**Matching a wanted energy above the bulk within a set of sheets that contain sulfur**

This search looks among 13 sheets that contain sulfur for one with an energy above the bulk of 0.41 J/m², within 0.02 J/m². Candidates are calculated one by one with vdW-DF-cx in SIESTA 5.4.2.

Earlier calculations give the mean nearest-neighbour distance of each candidate. The table lists these values.

| candidate | form | mean nearest-neighbour distance (Å) |
|---|---|---|
| HfSnS4 | single layer | 2.56 |
| VSnS4 | single layer | 2.42 |
| CoSBr | single layer | 2.29 |
| In4TeSeS2 | 2 layers | 2.61 |
| Al2CuS4 | single layer | 2.28 |
| Zn2In2S5 | single layer | 2.42 |
| YBi2SbS6 | single layer | 2.70 |
| TiSnS4 | single layer | 2.48 |
| HfS2 | single layer | 2.54 |
| Sc2Ge2S5 | single layer | 2.60 |
| PtSnSe3S | 2 layers | 2.52 |
| Nb2PdS6 | 2 layers | 2.41 |
| WMoS4 | single layer | 2.41 |

We choose candidates using a trend in earlier results for sheets that contain sulfur. In these, the energy above the bulk is mostly lower when the mean nearest-neighbour distance is larger.

The search begins with WMoS4. Its energy above the bulk is 0.46 J/m².

The result is above the target. The next choice is VSnS4, with a larger mean nearest-neighbour distance of 2.42 Å. It gives 0.45 J/m².

The value exceeds the target. TiSnS4, whose mean nearest-neighbour distance is larger at 2.48 Å, is calculated next. It gives 0.42 J/m².

The result is close enough to the target of 0.41 J/m². This crystal is the answer, found after three runs.